The density of states near the Fermi level of Ti (fcc) should come to 2.001 states/eV per atom, within 0.010 states/eV per atom. Calculations in SIESTA 5.4.2 with PBE show at which thickness of a film with (111) faces this happens. Runs are possible only at 4.7, 9.5, 14.2 and 19 Å.

Starting at 19 Å, the calculation returns 1.810 states/eV per atom. The first run uses the setting at one end of the range and gives a value that is too low. Only settings on one side remain, so 9.5 Å comes next. It gives 1.999 states/eV per atom. With this result inside the tolerance, the search ends. It takes two runs in all.